Among 10 crystals that contain phosphorus, we seek one whose band gap equals 1.47 eV within 0.06 eV. The band gap is computed with PBE in FLEUR MaX-R8.1, for a single candidate per run. The calculations used structures that had first been relaxed with PBEsol. Each candidate is listed below with its mean atomic mass, which is known in advance.

```
candidate	structure	mean atomic mass (u)
Zr2PC	P-3m1	56.4
GaInP2	P-4m2	61.6
MnCoP	P-62m	48.3
GaIn3AsP3	R3m	72.8
Sn2P	I4_1/amd	89.5
ZnSnAsP	I2_12_12_1	72.5
Cu3P	P6_3/mmc	55.4
AlP	wurtzite	29.0
Al2Ga3P5	Cm	41.8
Al2InP3	P3m1	43.6
```

The choice is guided by earlier results for crystals that contain phosphorus. In those, crystals with a higher mean atomic mass mostly show a smaller band gap. We start with ZnSnAsP and obtain a band gap of 0.39 eV. Since we are below the target, we move to a lower mean atomic mass. MnCoP, at 48.3 u, gives 0.00 eV. MnCoP does not follow the rule of thumb: its result lies further from the target. This shows that the mean atomic mass is not all that matters. The search continues. Since we are below the target, we move to a lower mean atomic mass. Al2Ga3P5, at 41.8 u, gives 1.49 eV. Hence this crystal is the one we set out to find, and the search ends.